Goal: a lattice parameter b of 6.570 Å (within 0.004 Å) for Ni3B (Pnma), reached by changing the pressure. Calculations were done with optB88-vdW in SIESTA. The possible settings were 0, 3, 6 and 12 GPa, and runs were restricted to these.

Starting at 0 GPa, we obtained 6.618 Å. Because pressure usually shortens the lattice parameters and the last result was too high, the next setting followed directly: 3 GPa. Its run gave 6.592 Å. Following a straight line through the last two points, the target should be reached near 5.5 GPa. We used 6 GPa, the nearest available setting, and obtained 6.572 Å. It lay within the tolerance, and the search stopped there.

All runs described above are listed below in the order in which they were made.

| pressure (GPa) | b (Å) |
|---|---|
| 0 | 6.618 |
| 3 | 6.592 |
| 6 | 6.572 |